The task is to find the biaxial strain in the (100) plane at which BPO4 (I-4) has a mean nearest-neighbour distance of 1.4741 Å. A deviation of 0.0005 Å is allowed. Each run is a calculation with PBEsol, done in VASP. Calculations are available only at -1.5, 0, +1.5 and +3 %.

Start with +1.5 %. The calculation returns 1.4805 Å. We have a value that is too high. It is known that stretching a crystal usually moves its atoms apart. This points to 0 % as the next setting. That run gives 1.4779 Å.

The last two runs define a straight line. On it, the target lies at roughly −2.2 %. The closest setting we can use is −1.5 %, which gives 1.4744 Å. With 1.4744 Å, the run at −1.5 % meets the target. The search is over after three runs.

The next table sums up every run described above. The order is the order of the runs.

| strain (%) | mean nearest-neighbour distance (Å) |
|---|---|
| 1.5 | 1.4805 |
| 0 | 1.4779 |
| −1.5 | 1.4744 |